Finding the share of Br replaced by Cl that gives AgBr (rock salt) the wanted mean nearest-neighbour distance

The aim is to find the share of Br replaced by Cl at which AgBr (rock salt) reaches a mean nearest-neighbour distance of 2.802 Å, to within 0.006 Å. We use PBE calculations, run in VASP 6.6.1. We can only run the calculation at 0, 25, 50, 75 and 100 %.

The first run, at 75 %, gives 2.835 Å. This is above the target, and one point is not enough to show which way to move. A second run at 50 % gives 2.850 Å.

Since the last step made things worse, the next run is on the other side, at 100 %, and it gives 2.803 Å. With that, the result is within the tolerance and the search is done.